The task is to find, among 12 crystals that contain zinc, a crystal with a band gap of 0.840 eV to within 0.080 eV. Each candidate is calculated in turn with PBE in CP2K. Before these calculations, the structures had been relaxed with PBEsol. For each candidate, the mean atomic mass is already available, as shown in the following table.

<table>
<tr><th>candidate</th><th>structure</th><th>mean atomic mass (u)</th></tr>
<tr><td>Mn2ZnCdTe4</td><td>Cm</td><td>100</td></tr>
<tr><td>ZnO</td><td>wurtzite</td><td>41</td></tr>
<tr><td>ZnCd2Pt</td><td>P4/mmm</td><td>121</td></tr>
<tr><td>Zn3SnO4</td><td>P4/mmm</td><td>47</td></tr>
<tr><td>ZnAlPd4</td><td>Pmn2_1</td><td>86</td></tr>
<tr><td>MgZn7Te8</td><td>Pm</td><td>94</td></tr>
<tr><td>Zn2Sb</td><td>P4/nmm</td><td>84</td></tr>
<tr><td>VZn2Au</td><td>P4/mmm</td><td>95</td></tr>
<tr><td>ZnGeO3</td><td>R3c</td><td>37</td></tr>
<tr><td>MgZnO2</td><td>Cm</td><td>30</td></tr>
<tr><td>MgZn4O5</td><td>P3m1</td><td>37</td></tr>
<tr><td>Mg4ZnO5</td><td>R-3m</td><td>24</td></tr>
</table>

Previous results for crystals that contain zinc suggest that their band gap mostly falls as the mean atomic mass rises, being smaller where the mean atomic mass is higher. This relation guided which candidates were tried.

The first candidate is ZnCd2Pt, whose band gap comes out as 0.000 eV. To raise the result, we choose a crystal with a lower mean atomic mass, VZn2Au at 95 u, which gives 0.000 eV. Since the result lies below the target, we turn to a crystal with a lower mean atomic mass, namely Zn2Sb (84 u), which yields 0.000 eV. The value falls short of the target, so the next candidate has a lower mean atomic mass. This is Zn3SnO4, with 47 u, and it gives 0.000 eV. The result is below the target, so Mg4ZnO5, with a lower mean atomic mass of 24 u, is calculated next and gives 3.404 eV. The straight line through the last two points reaches the target at a mean atomic mass near 41 u, and ZnO, whose mean atomic mass of 41 u is closest among those left, yields 0.802 eV. This is the crystal that was sought, and the search ends here.